For AgSiB (P6_3/mmc), the pressure is to be found at which the change in volume per atom equals -3.30 % to within 0.40 %. The question is answered by calculations with PET-OMAD-S, using UPET. No settings other than 2.5, 5, 7.5 and 10 GPa were considered in the calculations.

The first run, at 7.5 GPa, gives -6.20 %. As the value is too low and a single run gives no direction, a further run at 2.5 GPa is required. It gives -2.27 %.

With the target between the values at 2.5 GPa and 7.5 GPa, 5 GPa is chosen next, giving -4.26 %. Although -3.30 % is bracketed by the results for 2.5 GPa and 5 GPa, which are neighbouring settings, neither result is close enough to it. No finer setting is available. The best result is -4.26 %, for 5 GPa, and linear interpolation puts the target at about 3.8 GPa.

For reference, all runs are collected below in the order in which they were performed.

```
pressure (GPa),change in volume (%)
7.5,-6.20
2.5,-2.27
5,-4.26
```